Here we search 11 crystals of three elements for a maximum zone-centre phonon frequency without LO shift of 444.38 cm⁻¹ within 20.00 cm⁻¹. We run PET-MAD-S 1.6 calculations in UPET 0.3.1, one candidate after the other. The table below lists the volume per atom of each candidate, taken from earlier calculations.

| candidate | structure | volume per atom (Å³) |
|---|---|---|
| Al5As4P | Imm2 | 22.43 |
| TiAlN2 | P-4m2 | 11.35 |
| In3BN4 | Pm | 12.92 |
| TaNb6P7 | P-6m2 | 15.93 |
| Pd3Pb2As | R-3m | 19.40 |
| HfNbC2 | P4/mmm | 11.75 |
| KBeSb | P6_3/mmc | 27.78 |
| Cu3SbTe4 | C2/m | 24.00 |
| MgCuP | P4/nmm | 14.88 |
| TiNbSi4 | P2_1/m | 14.41 |
| Sr2CaCl6 | I4/mmm | 29.08 |

For crystals of three elements, earlier results give a useful rule: the volume per atom and the maximum zone-centre phonon frequency without LO shift mostly move in opposite directions, so a larger volume per atom points to a lower maximum zone-centre phonon frequency without LO shift. We let this guide the search. The search starts at Pd3Pb2As, and the maximum zone-centre phonon frequency without LO shift we obtain is 185.05 cm⁻¹. Since we are below the target, we move to a smaller volume per atom. The candidate is In3BN4 (12.92 Å³), and it gives 1046.56 cm⁻¹. A linear estimate from the last two results points to a volume per atom near 17.45 Å³. The closest remaining candidate is TaNb6P7 (15.93 Å³), which gives 403.05 cm⁻¹. The linear estimate gives a volume per atom of about 15.74 Å³. The nearest candidate left is MgCuP, whose volume per atom is 14.88 Å³, and its result is 347.14 cm⁻¹. This is a reminder that volume per atom is only a guide. The result for MgCuP went the wrong way, and the search goes on. To bring the result up, we pick a crystal with a smaller volume per atom, namely TiNbSi4 at 14.41 Å³. The calculation gives 454.81 cm⁻¹. This result agrees with 444.38 cm⁻¹ within the tolerance, and the search ends with this crystal after five runs.